Task: find which of 10 crystals of space group P6_3cm had a lattice parameter a of 7.52 Å, within 0.10 Å. The lattice parameter a was calculated with PBE in VASP, one candidate at a time.

The table gives the known mean atomic mass of every candidate.

| candidate | mean atomic mass (u) |
|---|---|
| Y2InFe | 87.1 |
| Li8IrO6 | 22.9 |
| Li8CoSe6 | 39.2 |
| Li8CoS6 | 20.5 |
| Mg2MnCo | 40.6 |
| Li8CoO6 | 14.0 |
| Mg2MnNi | 40.6 |
| Sm6Mg2AlFe3 | 95.4 |
| Tb2AlCo | 100.9 |
| Mg2ScNi | 38.1 |

For crystals of space group P6_3cm, earlier results showed mean atomic mass and lattice parameter a rising together: where the mean atomic mass was higher, the lattice parameter a was mostly larger as well. The candidates were chosen accordingly. Started with Li8CoSe6, which gave 7.14 Å. To bring the value up toward the target, a higher mean atomic mass was tried: Mg2MnCo, at 40.6 u, which gave 7.58 Å. Its result lay within the tolerance, so this was the crystal looked for. The search ended after two runs.